**Biaxial strain in the (001) plane required for a given mean nearest-neighbour distance of SiGeSn2O8 (Pmmm)**

The aim is to find the biaxial strain in the (001) plane at which the mean nearest-neighbour distance of SiGeSn2O8 (Pmmm) reaches 1.9212 Å, within 0.0010 Å. This is determined by calculations with AM05 in SIESTA. Only the settings -1, -0.5, 0, +0.5 and +1 % can be used for the runs.

Starting at -1 % gave 1.9120 Å.

Because stretching a crystal usually moves its atoms apart, a result that is too low indicates on which side the next setting lies. 0 % was therefore run, giving 1.9241 Å.

With the target between the values at -1 % and 0 %, an intermediate setting of -0.5 % was chosen. This yielded 1.9182 Å.

Between -0.5 % and 0 %, two adjacent settings, the target of 1.9212 Å is crossed, but neither result is close enough to it. The nearest value is 1.9241 Å, for 0 %. By linear interpolation, the target would be reached at about -0.25 %.